## Strain along [001] under uniaxial stress required for a given density of Ge2Se3S (C2)

This entry determines the strain along [001] under uniaxial stress at which the density of Ge2Se3S (C2) reaches 4.240 g/cm³, within 0.005 g/cm³, using PET-MAD-S 1.6 calculations in UPET 0.3.1. Of all possible settings, only -1.6, -0.8, 0, +0.8 and +1.6 % are covered by calculations.

At -1.6 %, the starting point, the result is 4.274 g/cm³. Given that stretching a crystal usually lowers its density, and that the present result is too high, the search continues with 0 %. The value there is 4.230 g/cm³.

Since the results at -1.6 % and 0 % lie on either side of the target, -0.8 % is tried next, giving 4.253 g/cm³. No setting meets the target. Neighbouring settings -0.8 % and 0 % give results on either side of 4.240 g/cm³, both outside the tolerance. Of the two, 0 % comes closest with 4.230 g/cm³, and a linear interpolation places the target at about -0.35 %.